It is to be determined at which biaxial strain in the (001) plane the volume per atom of BaSrHfTiO6 (F-43m) is 12.928 Å³, with a tolerance of 0.020 Å³. PBEsol calculations in VASP are used for this. The runs are limited to -2.25, -1.5, -0.75 and 0 %, and no other settings can be calculated.

A first run was made at -1.5 %, giving 12.777 Å³.

Because stretching a crystal usually gives it more volume, a value that is too low indicates on which side the next setting should lie. The run is therefore made with 0 %. It gives 13.053 Å³.

According to a straight line through the last two points, the target lies at about -0.68 %. A run at the nearest setting, -0.75 %, yielded 12.914 Å³.

As the target is reached within the tolerance, the search is stopped. Three runs were made in all.